At which biaxial strain in the plane normal to [111] does the volume per atom of Ca (fcc) reach 43.42 Å³, within 0.10 Å³? We answer this with calculations using PBE in the unnamed code. Runs can be done at -2.5, -1.67, -1.25, -0.42, 0 and +1.67 %, and at no other setting.

The first run, at −1.25 %, gives 41.34 Å³. At this point the result is too low. It is known that stretching a crystal usually gives it more volume. Applying this, the next setting is +1.67 %, and the run gives 43.35 Å³. No further runs are needed, because this value is within the tolerance. In total, the search took two runs.